# Search among crystals of space group P4/nmm for a given longitudinal speed of sound

This experiment searches 11 crystals of space group P4/nmm for a longitudinal speed of sound of 4.8 km/s, with a tolerance of 0.1 km/s. The longitudinal speed of sound of each candidate is obtained separately with PBEsol in the unnamed code.

The candidates and their mean nearest-neighbour distance, as obtained in earlier calculations, are set out below.

| candidate | mean nearest-neighbour distance (Å) |
|---|---|
| ThNCl | 2.597 |
| LiAlSi | 2.579 |
| KLaZrO4 | 2.162 |
| ThTeO | 2.693 |
| ZrPtGe2 | 2.691 |
| NaMgSb | 2.978 |
| NiPtGe | 2.385 |
| TiS | 2.438 |
| Ta2Ni3 | 2.567 |
| YMnC | 2.223 |
| TiCuMo | 2.609 |

The choice is guided by earlier results for crystals of space group P4/nmm: in most of them, a larger mean nearest-neighbour distance is accompanied by a lower longitudinal speed of sound.

The first candidate is TiCuMo, and its longitudinal speed of sound comes out at 6.1 km/s.

Since the value lies above the target, NaMgSb is chosen for its larger mean nearest-neighbour distance of 2.978 Å. Its result is 3.8 km/s.

Since the value lies below the target, ThTeO is chosen for its smaller mean nearest-neighbour distance of 2.693 Å. Its result is 4.3 km/s.

This is too low, so a crystal with a smaller mean nearest-neighbour distance is taken next: ZrPtGe2, with 2.691 Å. It gives 4.9 km/s.

The result matches the target of 4.8 km/s, so this crystal is the one looked for, found after four runs.